**Strain along [001] under uniaxial stress required for a specified minimum direct gap in BC2N (P222_1)**

At which strain along [001] under uniaxial stress does the minimum direct gap of BC2N (P222_1) come to 2.09 eV, within 0.01 eV? Calculations with PBEsol in Quantum ESPRESSO 7.5 answer this. Only the settings -1, 0, +1 and +2 % can be run.

Starting at 0 %, the calculation gives 2.00 eV.

Since the result falls short of the target and a single point gives no direction, a probe at -1 % follows. It returns 1.90 eV.

By a linear estimate, the target lies at about +0.9 %. Running at the nearest available setting, +1 %, gives 2.10 eV.

This is within tolerance of the target, and the search ends.